We want the density of CsLiAu2Cl6 (I-4m2) to come to 4.47 g/cm³, within 0.04 g/cm³, and ask which pressure achieves this. The answer comes from PBEsol calculations in Quantum ESPRESSO 7.5. The choice is restricted to 0, 1.5, 3 and 4.5 GPa, since these are the only settings at which a run can be made.

At 4.5 GPa, the starting point, the result is 5.23 g/cm³. So far the value is too high. Physics gives a clear hint here: pressure raises the density. Following that hint, we move to 3 GPa and obtain 4.99 g/cm³. A straight line through the last two runs reaches the target at about -0.2 GPa. The nearest setting available is 0 GPa, which gives 4.48 g/cm³. This meets the tolerance, and no further runs are needed.